Finding a match in volume per atom among crystals that contain zirconium

The question is which of 9 crystals that contain zirconium has a volume per atom of 25.79 Å³, within 0.60 Å³. I calculated the volume per atom with PBE in VASP, one candidate at a time.

The table lists the mean atomic mass of each candidate, which was known beforehand:

```
candidate          mean atomic mass (u)
Zr4PdGe (F-43m)                      91
ZrAl (WC type)                       59
Zr2TiN3 (P-3m1)                      45
ZrSnSe3 (P4mm)                       89
NaZr2 (R-3m)                         68
Zr2Al3N5 (I4/mmm)                    33
ZrRuSi4 (P6/mmm)                     51
Zr2B3 (C2/m)                         43
ZrP3 (Cu3Au type)                    46
```

Earlier results for crystals that contain zirconium show that a higher mean atomic mass mostly goes with a larger volume per atom, so that's a useful guide for picking the next candidate.

I started with ZrP3, which gives 16.15 Å³. That's too low, so next is a crystal with a higher mean atomic mass: NaZr2, at 68 u. It gives 25.67 Å³. It's within the tolerance, so this is the one. Total: two runs.